The aim of this numerical experiment is to find the biaxial strain in the (001) plane at which the density of Ti4CN (I-4m2) reaches 4.62 g/cm³, within 0.01 g/cm³, using PET-MAD-S 1.6 calculations in UPET 0.3.1. Within the present set of calculations, the setting can take only the values -1, -0.5, 0, +0.5 and +1 %, and values in between are not accessible.

The first run, at 0 %, gives 4.65 g/cm³.

As the current result is too high and stretching a crystal usually lowers its density, the search continues on the side this indicates, with +0.5 %. That run gives 4.62 g/cm³. That is close enough to the target, so the search stops at this point, having taken two runs.